Effective electron mass of crystals of space group P3m1: search for a target value

Calculations with MS2 in VASP determine the effective electron mass of 9 crystals of space group P3m1, one at a time, until one comes to 0.367 mₑ, within 0.030 mₑ. For each candidate, the minimum direct gap is known from earlier calculations:

```
candidate   minimum direct gap (eV)
ScAlP2                        2.124
MgGeN2                        0.328
AlBP2                         1.884
Lu2YSc3O9                     4.222
YAlO3                         3.400
GaAlP2                        2.167
Al2GaSb2As                    0.826
Al2BSb2As                     0.421
AlInP2                        2.052
```

Among crystals of space group P3m1, a larger minimum direct gap has mostly gone with a larger effective electron mass in earlier results. The search uses this to pick the next candidate.

First, MgGeN2 is calculated: 0.119 mₑ.

Too low, so the search moves to a larger minimum direct gap. Al2BSb2As, with 0.421 eV, gives 0.174 mₑ.

The target lies above this value, so Al2GaSb2As, at a larger minimum direct gap of 0.826 eV, is calculated next: 0.177 mₑ.

Since the value is below the target, AlInP2 is chosen for its larger minimum direct gap of 2.052 eV. Its result is 0.373 mₑ.

This is the crystal sought. The search took four runs.